## Which biaxial strain in the (0001) plane brings MnCoSn2O6 (R3) to the set density

For MnCoSn2O6 (R3), the biaxial strain in the (0001) plane is varied until the density is 6.37 g/cm³ within 0.02 g/cm³. Each run is a PBE calculation in VASP. We can run at -3, -1.5, 0, +1.5 and +3 %, nothing in between.

At 0 % the result is 6.22 g/cm³. Current result too low, and stretching a crystal usually lowers its density, so the search moves to −1.5 %. Result: 6.31 g/cm³. By a straight line through the last two points, the target lies at about −2.5 %. The run at −3 %, the closest setting available, gives 6.40 g/cm³. No available setting gives 6.37 g/cm³ within the tolerance. Between the neighbours −3 % and −1.5 % it would be reached at about −2.5 %, judging by a straight line through their results. Closest run: −3 %, 6.40 g/cm³.